At what biaxial strain in the (001) plane does MgAg (CsCl type) have a maximum zone-centre phonon frequency without LO shift of 202 cm⁻¹, within 1 cm⁻¹? This is determined by calculation, using PBE in VASP 6.6.1. Only the settings -1.5, 0, +1.5 and +3 % are available for calculation.

We began at 0 %, which gives 195 cm⁻¹.

This is too low, and a single run does not show which way to go, so a second run was made at +3 %. It gives 184 cm⁻¹.

The last two runs, joined by a straight line, point to about −1.9 %. The run at −1.5 %, the nearest available, gives 202 cm⁻¹.

That lies within tolerance, and no further runs are needed.